Which pressure gives ZnSnSb2 (I-42d) a minimum direct gap of 0.36 eV, within 0.02 eV, is the question here, and calculations with r2SCAN in the unnamed code settle it. Only the settings 0, 1, 2 and 4 GPa enter the calculations, so the answer must come from among them.

We begin at 0 GPa and obtain 0.18 eV. The initial run, at the extreme setting, undershoots. Since nothing lies further out, the search continues inward with 1 GPa, which returns 0.28 eV.

A linear estimate places the target at about 1.8 GPa. Taking the nearest available setting, 2 GPa, we obtain 0.37 eV. This meets the target of 0.36 eV within the tolerance, so no further runs are needed.